Goal: find, among 9 crystals that contain tin, a crystal with a minimum direct gap of 1.211 eV, within 0.070 eV. We run r2SCAN+rVV10 in VASP on one candidate at a time. The atomic positions and cells were relaxed with PBE+D3(BJ) first.

The table below gives the mean atomic mass for all candidates, known in advance.

```
candidate	mean atomic mass (u)
ZrSn4Se10 (P-3m1)	90
HfSnSe4 (C2/m)	102
Ca2CdSnCl8 (P4mm)	50
SnSb2O6 (R3)	51
MgSn3O4 (Pmm2)	56
SnPbSbP (R3m)	120
SnF4 (P2/c)	39
SiSn3S8 (C2/m)	53
CdSn3O4 (P4mm)	67
```

For crystals that contain tin, a higher mean atomic mass has mostly gone with a smaller minimum direct gap in earlier results, so that's a useful guide here.

Starting with HfSnSe4, the result is 1.016 eV.

This is too low. A crystal with a lower mean atomic mass is next. This is ZrSn4Se10, with a mean atomic mass of 90 u. It gives 1.035 eV.

Too low. Next is CdSn3O4, whose mean atomic mass is lower at 67 u, and it gives 1.359 eV.

If you put the results so far next to the rule that guided the search, the window for mean atomic mass is 67 u to 90 u. That's where the crystal we're after should be. The trouble is that none of the remaining candidates lands there. Our nearest result is for CdSn3O4: 1.359 eV.